### Finding the biaxial strain in the (100) plane that gives TiVO4 (Cmmm) its target volume per atom

The question for TiVO4 (Cmmm) is at which biaxial strain in the (100) plane its volume per atom reaches 10.71 Å³, within 0.02 Å³. We are answering it with MACE-MPA-0 calculations in MACE 0.3.16. Only -0.8, 0, +0.8 and +1.6 % are open to us as settings for the runs.

The first run, at 0 %, gives 10.58 Å³.

Our current value is too low, and stretching a crystal usually gives it more volume. That tells us which side to search, so the next setting was +0.8 %, giving 10.71 Å³.

That result falls inside the tolerance, which completes the search.